Using PET-OMAD-S in UPET, we search for the pressure at which Cu (fcc) has an elastic constant C12 of 163 GPa, to within 1 GPa. Calculations are available only at 0, 1.5, 3, 4.5 and 6 GPa.

The first run, at 0 GPa, gives 135 GPa.

Because the first run, at the end of the range, produced a value below the target, the search continued on the only side left. The run at 3 GPa gave 147 GPa.

From the last two runs, a linear estimate puts the target at about 7.0 GPa. The closest available setting is 6 GPa, which gives 164 GPa.

The target of 163 GPa is thus met within the tolerance, and the search stops here.